At which strain along [0001] under uniaxial stress does the volume per atom of Ga4InSb5 (R3m) reach 29.77 Å³, within 0.01 Å³? Calculations with PBEsol in VASP answer this. The accessible settings are limited to -1.5, -1, -0.5 and 0 %.

A first run at −0.5 % yields 29.69 Å³. Because stretching a crystal usually gives it more volume, a value that is too low calls for a move to 0 %. That setting gives 29.77 Å³. This meets the target within the tolerance, and no further runs are needed.